**Search among crystals of space group P-3m1 for a given formation energy**

One candidate at a time, the formation energy of 13 crystals of space group P-3m1 is calculated with r2SCAN+D3(BJ) in VASP until one lies within 0.060 eV/atom of −1.879 eV/atom. Each candidate's mean atomic mass, known beforehand, appears in the table below.

```
candidate   mean atomic mass (u)
Sn2TeSe3                     100
TiN2O6F2                      19
ZrHfTe2Se2                   114
MgH2O2                        12
Bi4As2Se3                    136
GeSn3Se8                      88
HfSn4Se10                     96
GaInTeSe                      98
ReMoS4                        68
Hf2Se3S                      104
Pt3SnS8                       80
Sc2CdSnO6                     42
ZrHfS4                        66
```

For crystals of space group P-3m1, earlier results point to a link: a higher mean atomic mass usually comes with a higher formation energy. The search uses this as a guide.

First in line is ZrHfTe2Se2, whose formation energy is −1.273 eV/atom. Since the result is above the target, the next candidate has a lower mean atomic mass. The choice is GeSn3Se8 (88 u), which gives −0.361 eV/atom. Against the rule of thumb, GeSn3Se8 takes the result further from the target. The mean atomic mass alone does not decide, and the search goes on. Since the result is above the target, the next candidate has a lower mean atomic mass. The choice is MgH2O2 (12 u), which gives −1.933 eV/atom. This crystal is the one the search was looking for, found after three runs.